The question here is at which pressure the band gap of AlAs (zinc blende) reaches 1.464 eV, within 0.007 eV. I answered it with PBE calculations in Elk. I should say that runs are possible at 0, 2, 4 and 6 GPa and at nothing in between.

The first run, at 0 GPa, gave 1.508 eV.

The first run was at one end of the available settings, and its result came out too high. That leaves only the settings on one side, so the next run used 2 GPa, which gives 1.462 eV.

That meets the target within the tolerance, so there was no need to go further. In all, the search used two runs.

An interpolation between the runs suggests that exactly 1.464 eV would be reached near 1.91 GPa.